Crystals that contain zinc: search for a set band gap

This search looked for a crystal among 13 crystals that contain zinc whose band gap came to 2.6 eV within 0.1 eV, calculating each candidate in turn with SCAN in VASP 6.6.1. The crystal structures had been relaxed beforehand with PBE. For all candidates, the mean atomic mass had been known in advance:

```
candidate            mean atomic mass (u)
ZnSiBi2 (R3m)                      127.86
ZnS (P6_3mc)                        48.72
Zn2SeS (P3m1)                       60.45
Ta2ZnGe (Pmmm)                     124.98
Ta2ZnSi (Pmmm)                     113.84
ZnPbH4 (P4/mmm)                     46.10
ZnCdSe2 (R3m)                       83.93
LiZnN (P4/nmm)                      28.78
ZnCdHg4Te4S2 (P3m1)                129.56
MgZnGe2O6 (R3)                      33.09
Zn2Cd3TeSe4 (Cm)                    91.15
V2Zn2O7 (C2/m)                      31.33
CaZn2Sb2 (P-3m1)                    82.87
```

Among crystals that contain zinc, a higher mean atomic mass had mostly gone with a smaller band gap in earlier results, and the candidates were chosen accordingly. The search started with MgZnGe2O6, for which the result was 3.2 eV. A result that high called for a higher mean atomic mass. The next candidate, ZnS, with a mean atomic mass of 48.72 u, gave 2.6 eV. After two runs, ZnS was found to meet the target of 2.6 eV, with 2.6 eV.